# Exercise: a search through crystals of two elements for a chosen electron–phonon coupling constant

In this exercise, we search 10 crystals of two elements for one with an electron–phonon coupling constant of 0.17, to within 0.01. Each candidate is calculated separately with PBEsol in ABINIT.

We start from the Drude plasma energy of each candidate, which earlier calculations provide. The values are collected below.

```
candidate  structure  Drude plasma energy (eV)
TaC        rock salt                      8.30
NbH2        fluorite                      6.01
VB2           P6/mmm                      6.17
HfH2          I4/mmm                      4.05
ZrRu       CsCl type                      4.97
TaMo       CsCl type                      8.18
HfC        rock salt                      3.56
AlCo       CsCl type                      4.05
ScP        rock salt                      3.24
ScB2          P6/mmm                      5.67
```

Among crystals of two elements, earlier results show the electron–phonon coupling constant mostly rising with the Drude plasma energy: a higher Drude plasma energy usually means a larger electron–phonon coupling constant. This guides the search. Our first run is for NbH2, which gives 0.42. The value is too high, so we choose HfH2, which has a lower Drude plasma energy of 4.05 eV. The calculation gives 0.19. The result is above the target. We therefore pick a crystal with a lower Drude plasma energy, HfC (3.56 eV), and get 0.17. This is within the tolerance, so this crystal is the one we were looking for.